Finding a given heat capacity at 300 K among crystals of three elements

I looked for a crystal among 13 crystals of three elements with a heat capacity at 300 K of 18.1 J/(K·mol of atoms) within 0.3 J/(K·mol of atoms), calculating one candidate at a time with r2SCAN in VASP.

The mean nearest-neighbour distance for each candidate, from earlier calculations:

| candidate | structure | mean nearest-neighbour distance (Å) |
|---|---|---|
| Mo3P2C | R32 | 2.3502 |
| Cu3PSe4 | P-43m | 2.3485 |
| AlIn4P5 | I-4m2 | 2.5034 |
| InNiBi | half-Heusler | 2.7645 |
| NbAlO4 | P2/c | 1.8901 |
| ZrNiSi | Pnma | 2.4704 |
| Al3GaO6 | R3 | 1.8674 |
| Ni4Si5Ge3 | P-43m | 2.3652 |
| BeSnAs2 | I-42d | 2.3643 |
| ZrPdSi | Pnma | 2.5779 |
| CdSO4 | Cmcm | 1.6065 |
| NbInO4 | P2/c | 1.9555 |
| ScNbO4 | P2/c | 1.9439 |

Among crystals of three elements, a larger mean nearest-neighbour distance has mostly gone with a higher heat capacity at 300 K in earlier results. That guided the choice here. First candidate: BeSnAs2, giving 21.9 J/(K·mol of atoms). Above the target. ScNbO4 has a smaller mean nearest-neighbour distance, 1.9439 Å, and gives 18.7 J/(K·mol of atoms). The last two results give a linear estimate of about 1.8651 Å for the mean nearest-neighbour distance. Among the remaining candidates, Al3GaO6 is nearest at 1.8674 Å. It gives 16.5 J/(K·mol of atoms). Too low. I moved to a larger mean nearest-neighbour distance with NbAlO4 (1.8901 Å), which gives 17.4 J/(K·mol of atoms). No crystal was found. Given the results so far and the rule that set the order of the search, the window for the mean nearest-neighbour distance is 1.8901 Å to 1.9439 Å. None of the remaining candidates lies in that window. The closest result: ScNbO4, with 18.7 J/(K·mol of atoms).